Which biaxial strain in the (001) plane brings the mean nearest-neighbour distance of Li2CoCl4 (Cmmm) to 2.444 Å, within 0.003 Å? Calculations with MACE-MPA-0 in MACE can answer this. Runs are possible at -4.5, -3, -1.5 and 0 % and at no other settings.

At 0 %, the calculation gives 2.484 Å. At this point the result is too high. It is known that stretching a crystal usually moves its atoms apart, so the search moves to -3 %. This gives 2.446 Å. The result is within the tolerance, which ends the search after two runs.